### Finding the biaxial strain in the (001) plane that gives CoCu (Pmm2) a chosen volume per atom

The aim is to find the biaxial strain in the (001) plane at which CoCu (Pmm2) has a volume per atom of 11.047 Å³, within 0.020 Å³. The runs were made with PBEsol in GPAW 26.7.0. For this question the available settings are -1.5, -0.75, 0, +0.75 and +1.5 %. No other values can be computed.

The search starts at 0 %, with a result of 10.940 Å³.

It is known that stretching a crystal usually gives it more volume. As the value obtained so far is too low, the search moves to +0.75 %, and the result there is 11.036 Å³. The result lies within the tolerance, and the search stops here.